**A search among crystals of space group R3m that contain nitrogen for a crystal with a given elastic constant C33**

We look for a crystal among 13 crystals of space group R3m that contain nitrogen whose elastic constant C33 is 302 GPa, to within 9 GPa. Each candidate is calculated separately with PET-OMAD-S, using UPET. The following table gives, for each candidate, the formation energy as found in earlier calculations.

```
candidate   formation energy (eV/atom)
Y2ScInN4                       −1.3957
AlGaB2N4                       −0.8447
InBPN                          −0.2240
CaZrPN                         −1.3773
Y2Al2GaN5                      −1.1197
Ga4In3N7                       −0.2800
Y2ScAlN4                       −1.6625
Y2ScGaN4                       −1.4316
Ga8SbP5N2                      −0.2009
Ga3InSb3N                       0.0328
YSc2GaN4                       −1.5054
AlGa4N5                        −0.7786
Zr2HfNb2N5                     −1.6524
```

The choice is guided by earlier results for crystals of space group R3m that contain nitrogen. In those, crystals with a higher formation energy mostly show a lower elastic constant C33. Run 1: Ga3InSb3N, which gives 94 GPa. Since we are below the target, we move to a lower formation energy. AlGa4N5, at −0.7786 eV/atom, gives 374 GPa. We are above the target and go to a higher formation energy: the calculation for Ga4In3N7, with a formation energy of −0.2800 eV/atom, yields 316 GPa. A straight line through the last two results puts the target at a formation energy of about −0.1596 eV/atom. Of the remaining candidates, Ga8SbP5N2 (−0.2009 eV/atom) comes nearest. It gives 174 GPa. The result is below the target. We therefore choose a candidate with a lower formation energy, namely InBPN (−0.2240 eV/atom), and obtain 299 GPa. This value matches the target of 302 GPa, so the crystal is the one sought, and we stop here.